Minimum direct gap among crystals of space group P-3m1

Calculations with r2SCAN+D4 in VASP 6.6.1, done one candidate at a time, are used to find which of 13 crystals of space group P-3m1 has a minimum direct gap of 1.1 eV within 0.2 eV.

The table lists the volume per atom for each candidate, known from earlier calculations.

```
candidate	volume per atom (Å³)
CaMg2As2	23.07
Cd3H4O5	10.51
SrMg2As2	24.77
La2SO2	19.64
LuF3	13.21
BaMg2As2	26.71
La2O3	16.24
CdH2O2	9.79
Lu2SO2	15.38
CaH2O2	10.57
Mg3H4O5	8.07
MgH2O2	7.78
Ga2TeSe	27.70
```

For crystals of space group P-3m1, earlier results show that the minimum direct gap is mostly smaller where the volume per atom is larger. This rule guides which candidate comes next.

A first calculation, for SrMg2As2, yields 2.3 eV. Since the result exceeds the target, Ga2TeSe follows, its volume per atom being larger at 27.70 Å³. The result is 1.0 eV. This is the crystal the search was looking for, found after two runs.